Finding the share of Hg replaced by Cd that gives MgHg2Te3 (I-4m2) a chosen volume per atom

Which share of Hg replaced by Cd gives MgHg2Te3 (I-4m2) a volume per atom of 34.148 Å³, within 0.010 Å³? Calculations with PBEsol, carried out in VASP 6.6.1, settle this. Calculations are available only at 0, 25, 50, 75 and 100 %.

The search begins at 75 %, which yields 33.994 Å³. The result lies below the target. A single run gives no direction, so the next run is at 25 %. This yields 34.117 Å³.

The right direction is now known, but more is needed. The next run at 0 % gives 34.177 Å³. The neighbouring settings 0 % and 25 % bracket the target of 34.148 Å³. Neither result lies within the tolerance. The closer of the two is 0 %, with 34.177 Å³. A straight line between the two results reaches the target at about 12 %.